The question is which of 12 crystals of three elements has a mean nearest-neighbour distance of 2.503 Å, within 0.040 Å. I answer it by calculating the candidates one after another with PBE in Quantum ESPRESSO 7.5. Here is the mean atomic mass of every candidate, known in advance.

```
candidate,mean atomic mass (u)
Zn3SiO5 (R3m),33.80
BaZrS3 (Pnma),64.95
In2CO (R-3m),64.41
YMnBi2 (I4/mmm),140.45
HfGeO4 (I-4m2),52.52
Fe2Co3Cu3 (P-4m2),59.89
TiTaGe2 (P4/mmm),93.52
TaAlC2 (R-3m),57.99
MnAlNi6 (P4/mmm),54.26
Li2ClF (P4/mmm),17.08
ZrSiO4 (P321),30.55
Ta3Si5Ge (Cm),83.99
```

Earlier results for crystals of three elements show that those with a higher mean atomic mass mostly have a larger mean nearest-neighbour distance, and I used this to guide my choice. The first calculation, for Ta3Si5Ge, gives 2.693 Å. Since the result is too high, I moved to BaZrS3, whose mean atomic mass is lower at 64.95 u. The result is 2.677 Å. The value is above the target. I therefore chose HfGeO4, with its lower mean atomic mass of 52.52 u, and got 1.948 Å. A straight line through the last two results puts the target at a mean atomic mass of about 61.98 u. Of the remaining candidates, Fe2Co3Cu3 comes nearest (59.89 u), and it gives 2.504 Å. This is the crystal I was looking for, so the search ends after four runs.